Calculations with SevenNet-0+D3(BJ) in SevenNet determine at which pressure the mean nearest-neighbour distance of W4Te3S5 (Pm) comes to 2.4734 Å within 0.0006 Å. The available settings are limited to 0, 1, 2, 3 and 4 GPa.

The first run, at 0 GPa, gives 2.4860 Å. The current value is too high. Since pressure usually brings the atoms closer together, the next run uses 2 GPa and gives 2.4785 Å. A straight line through the last two runs reaches the target at about 3.4 GPa. The nearest available setting is 3 GPa, which gives 2.4751 Å. The value moves toward the target but does not reach it. We go further, to 4 GPa, and obtain 2.4719 Å. The target of 2.4734 Å falls between the results of the adjacent settings 3 GPa and 4 GPa. Both miss the tolerance, so the search finds no suitable setting. The best of the two is 4 GPa, which gives 2.4719 Å, and a straight line between the results meets the target at about 3.5 GPa.